# The density of crystals of three elements: locating a target value

This example searches among 10 crystals of three elements. The goal is a density of 4.770 g/cm³, within 0.300 g/cm³. Each run calculates one candidate with r2SCAN+SOC in the unnamed plane-wave code.

The mean atomic mass is known in advance for each crystal. Here are the values.

```
candidate          mean atomic mass (u)
Rh2WO6 (P4_2/mnm)                  54.0
NbAl2W5 (P-4m2)                   133.3
TiZnIr2 (Heusler)                 124.4
Y2Ga8Co (P4/mmm)                   72.2
ZrMoSi (Fmmm)                      71.8
TiAl4Mo (Amm2)                     42.0
NbWC (P4/nmm)                      96.3
PdPtSi2 (Pmc2_1)                   89.4
TiTaC2 (P-6m2)                     63.2
HfW2N3 (I4/mmm)                    98.0
```

What do earlier results tell us? For crystals of three elements, the density is mostly higher when the mean atomic mass is higher. We pick candidates with this in mind.

For ZrMoSi, the first candidate, we get 7.283 g/cm³. We are too high. A crystal with a lower mean atomic mass should help. Rh2WO6 has 54.0 u and gives 8.310 g/cm³. The value for Rh2WO6 went away from the target. The mean atomic mass is clearly not the only factor. The search continues. We are too high. A crystal with a lower mean atomic mass should help. TiAl4Mo has 42.0 u and gives 4.560 g/cm³. This matches the target of 4.770 g/cm³, so this crystal is the answer.